Picking a candidate from crystals that contain indium by band gap

Which of these 10 crystals that contain indium has a band gap of 0.945 eV, to within 0.040 eV? We find out by calculating candidates one after another with optB86b-vdW in VASP. The geometries were taken as relaxed with PBE, a different method from the one used for these results. The mean atomic mass of each candidate is already known and is listed below.

```
candidate  structure  mean atomic mass (u)
AlGaIn4N6         Cm                 53.34
KIn9Co2       P6/mmm                 99.20
In4SbAs2P         Cm                 95.23
In2CO           P3m1                 64.41
In2Ge2O7        C2/m                 44.26
GaInN2        P4/mmm                 53.14
In2S3           R-3c                 65.16
Sc4AlInN6       C2/m                 33.81
InSbTeS2        Imm2                 85.66
GaInTe2         I222                109.94
```

Earlier results for crystals that contain indium show that a higher mean atomic mass mostly goes with a smaller band gap. We use that to guide the choice.

1. First up is GaInTe2, with a band gap of 0.000 eV.
2. Since the value is too low, we try In2S3, which has a lower mean atomic mass of 65.16 u. Result: 0.174 eV.
3. Too low. Next is Sc4AlInN6, whose mean atomic mass is lower at 33.81 u, and it gives 0.926 eV.

The search is done, since this crystal is the match. Total: three runs.